**Picking a crystal by its minimum optical phonon frequency from crystals of space group P3m1 that contain antimony**

We search 17 crystals of space group P3m1 that contain antimony for one with a minimum optical phonon frequency of 23 cm⁻¹, allowing 1 cm⁻¹ either way. Each candidate is calculated on its own, with PBEsol in GPAW 26.7.0.

Here is the mean nearest-neighbour distance for each candidate, as found in earlier calculations:

```
candidate    mean nearest-neighbour distance (Å)
Al3SbAsP                                   2.454
Al3Ga3SbAs5                                2.474
AlGa3SbAs3                                 2.490
ScGaSb2                                    2.698
GaIn2Sb3                                   2.729
Al2GaInSb4                                 2.678
AlBSbAs                                    2.309
Al2GaSb3                                   2.655
AlSbAsP                                    2.485
Al3BiSbAs                                  2.582
AlInSbN                                    2.157
AlBSbP                                     2.154
Al2SbAs                                    2.519
Al4SbAs3                                   2.488
GaBSb2                                     2.374
Al4Sb2AsP                                  2.501
InAuSb2                                    2.693
```

We can use a trend seen in earlier results for crystals of space group P3m1 that contain antimony. Those with a larger mean nearest-neighbour distance mostly have a lower minimum optical phonon frequency, which tells us where to look.

1. First we calculate GaBSb2 and get a minimum optical phonon frequency of 47 cm⁻¹.
2. That is too high, so next we try a crystal with a larger mean nearest-neighbour distance: Al2GaInSb4, whose mean nearest-neighbour distance is 2.678 Å. It gives 23 cm⁻¹.

This crystal meets the target of 23 cm⁻¹, so no more candidates need to be checked. In total the search took two runs.